### The uniaxial strain along z required for a target pressure of WSi2 (I4/mmm)

At which uniaxial strain along z does the pressure of WSi2 (I4/mmm) reach −4.1 GPa, within 0.4 GPa? PBE calculations in the unnamed plane-wave code answer this. Calculations are available only at the following settings: -3, -2.5, -2, -1.5, -1, -0.5, +0.5, +1, +1.5, +2, +2.5 and +3 %.

The first run, at −2 %, gives 5.1 GPa.

It is known that stretching a crystal lowers the pressure in it. As the value is too high, the search moves to +1 % and obtains −2.3 GPa.

Drawing a straight line through the last two results puts the target near +1.73 %. At +1.5 %, the nearest setting, the value is −3.3 GPa.

A linear estimate from the last two runs points to about +1.90 %. The closest setting available is +2 %, which gives −4.3 GPa.

This is within the tolerance, which ends the search after four runs.